The aim is to find the biaxial strain in the (0001) plane at which Si7Ge (R3m) has an in-plane stress of 3.1 GPa, within 0.4 GPa. The runs were made with Tersoff in LAMMPS 22 Jul 2025. The choice is limited to -2, -1, +1 and +2 %, since these are the only settings at which runs can be made.

The first run, at +2 %, gives 4.0 GPa.

Here the value is too high, and more stretching needs more tensile stress. This points to +1 % as the next setting, which yields 2.0 GPa. No setting reaches the target of 3.1 GPa. The neighbouring settings +1 % and +2 % give results on either side of it, but neither lies within the tolerance. The closer of the two is +2 %, with 4.0 GPa. A straight line between the two results crosses the target at about +1.6 %.